At which strain along [0001] under uniaxial stress does the mean nearest-neighbour distance of Mg6ZnO7 (R-3m) reach 2.1101 Å, to within 0.0006 Å? We answer this with rigid-ion Morse calculations in LAMMPS 22 Jul 2025. Keep in mind that runs can be done only at -1.6, -0.8, 0, +0.8 and +1.6 %.

We start at 0 % and obtain 2.1134 Å.

The value so far is too high. Since stretching a crystal usually moves its atoms apart, the next run uses −0.8 %, which gives 2.1105 Å.

This result is close enough to 2.1101 Å, so we stop here.